## Screening of crystals of space group P4/mmm that contain oxygen for a given degree of spin polarisation near the Fermi level

This search aims to identify, among 10 crystals of space group P4/mmm that contain oxygen, one whose degree of spin polarisation near the Fermi level equals 19.8 % within 3.0 %. The degree of spin polarisation near the Fermi level of each candidate is computed individually with r2SCAN in the unnamed plane-wave code. Structural relaxation had been performed separately, with PBEsol, before the values reported here were computed.

The candidates are listed below together with their mean atomic mass, which is known in advance.

```json
[
  {"candidate": "VPb2AsO6", "mean atomic mass (u)": 63.6},
  {"candidate": "Ca2TiCrO6", "mean atomic mass (u)": 27.6},
  {"candidate": "Ca2HfVO6", "mean atomic mass (u)": 40.6},
  {"candidate": "VPb2BiO6", "mean atomic mass (u)": 77.0},
  {"candidate": "NbRu2PbO6", "mean atomic mass (u)": 59.8},
  {"candidate": "VPb2SbO6", "mean atomic mass (u)": 68.3},
  {"candidate": "Mn4Co4CO", "mean atomic mass (u)": 48.3},
  {"candidate": "Ca2TiVO6", "mean atomic mass (u)": 27.5},
  {"candidate": "ZrRu2PbO6", "mean atomic mass (u)": 59.7},
  {"candidate": "Ru2SnPbO6", "mean atomic mass (u)": 62.4}
]
```

Earlier results for crystals of space group P4/mmm that contain oxygen show that those with a higher mean atomic mass mostly have a lower degree of spin polarisation near the Fermi level. This guides the choice of candidates.

1. For ZrRu2PbO6, the first candidate, the result is 80.5 %.
2. The result lies above the target. Moving to a higher mean atomic mass, the next candidate is VPb2BiO6 (77.0 u), which gives 19.6 %.

The result matches the target of 19.8 % within the tolerance, so this crystal is the one sought, found after two runs.